The task was to find which of 12 crystals of three elements had a Debye temperature of 289 K, within 10 K. The Debye temperature was calculated with PET-OMat-S in UPET for one candidate at a time. From earlier calculations, the mean nearest-neighbour distance of every candidate was already known. These values are listed below.

```
candidate  structure  mean nearest-neighbour distance (Å)
Cs4Sb3P3          Cm                                2.950
Mn2ReSi      Heusler                                2.492
TaVSi4        P6_222                                2.547
AgGaS2         I-42d                                2.378
InAgSe2       Pmn2_1                                2.601
Ga2SbAs        P-4m2                                2.566
Cu3PS3           R3c                                2.213
ZnWSe4          Pnc2                                2.496
Pb7TeSe6        C2/m                                3.109
Ir4SiGe         R-3m                                2.449
Ga2Cu2Pt         R3m                                2.616
InAg6Sn         Pmm2                                2.932
```

Among crystals of three elements, a larger mean nearest-neighbour distance had mostly come with a lower Debye temperature in earlier results, so this trend was followed when picking candidates.

The search began with AgGaS2. Its Debye temperature came out as 252 K.

This was too low, so a crystal with a smaller mean nearest-neighbour distance was chosen next: Cu3PS3, whose mean nearest-neighbour distance was 2.213 Å. It gave 282 K.

This identified the crystal that had been sought, so no more candidates were checked.